We want to find the pressure at which Ca2TaSbO6 (I4/m) has a lattice parameter a of 5.67 Å, to within 0.01 Å, using PET-OMat-S calculations in UPET. Calculations are available only at the following settings: 0, 2, 4 and 6 GPa.

The first run, at 0 GPa, gives 5.78 Å. The value so far is too high. Since pressure usually shortens the lattice parameters, the next setting to try is 4 GPa, which gives 5.71 Å. Drawing a straight line through the two most recent results, the target lies at roughly 6.3 GPa. At the nearest setting, 6 GPa, the result is 5.68 Å. This is within the tolerance, so the search ends here after three runs.